The aim was to find the biaxial strain in the (0001) plane at which the volume per atom of SiC (P6_3mc) reached 9.86 Å³, within 0.02 Å³. This was determined by calculations with PBEsol+D3(BJ) in SIESTA 5.4.2. The calculations were restricted to -2.4, -1.6, -0.8 and 0 %, and no other settings were available.

A first calculation was carried out at 0 % and gave 10.31 Å³. The current value was too high, and because stretching a crystal usually gives it more volume, the search turned to the side this implied. At −0.8 % the result was 10.16 Å³. The last two results, joined by a straight line, pointed to roughly −2.40 %. Since −2.4 % was the nearest available setting, the run was made there, giving 9.87 Å³. The value was within the tolerance, so the search concluded after three runs.